The aim here is to find the biaxial strain in the (010) plane at which the strain normal to the plane of Zr2Hf2CN3 (Imm2) reaches 0.81 %, within 0.07 %. Calculations with PET-OMAD-S in UPET provide the answer. Runs are available at -2, -1, +1 and +2 % and at no other settings.

The first run, at +2 %, gives -0.70 %. It is known that a crystal that is stretched in a plane usually gets thinner across it. Since the value found so far is too low, the search shifts accordingly to -1 %, where the result is 0.37 %. On a linear estimate, the target lies at about -2.2 %. The nearest setting that can be used is -2 %, and it gives 0.77 %. This result is close enough to the target of 0.81 %, and the search stops.